Search among films that contain oxygen for a given ionisation energy

This search looked for a crystal among 12 films that contain oxygen whose ionisation energy came to 8.06 eV within 0.10 eV, calculating each candidate in turn with PBEsol in ABINIT. The following table gives the band gap of the candidates, as found in earlier calculations.

| candidate | crystal structure | film | band gap (eV) |
|---|---|---|---|
| HfTiO4(100) | C2 | 4.9 Å | 3.881 |
| ZnHgO2(11-20) | P3m1 | 8.3 Å | 0.971 |
| Lu2O3(0001) | P-3m1 | 16.9 Å | 3.773 |
| LiAlO2(11-20) | R-3m | 4.2 Å | 2.497 |
| InGaZnO4(11-20) | R3m | 8.3 Å | 1.364 |
| LuVO4(110) | I4_1/amd | 7.4 Å | 2.636 |
| Ti3Se2O4(001) | – | 7 Å, Se at the surface | 0.630 |
| Al3GaO6(0001) | – | 9 Å, Ga at the surface | 3.921 |
| Ga2O3(0001) | R-3c | 6.7 Å | 3.100 |
| LuYO3(11-20) | P3m1 | 7.2 Å | 2.695 |
| HfO2(001) | P2_1/c | 7.8 Å | 4.226 |
| TiSiN2O(010) | Cc | 8.7 Å | 1.763 |

Earlier results for films that contain oxygen had shown that those with a larger band gap mostly had a higher ionisation energy. This guided the choice of candidates. The search started with Ga2O3(0001), for which the result was 7.23 eV. The result fell short of the target, and HfTiO4(100), whose band gap was 3.881 eV, was chosen for its larger band gap. It gave 8.03 eV. This crystal was the one sought, and no further candidates were examined.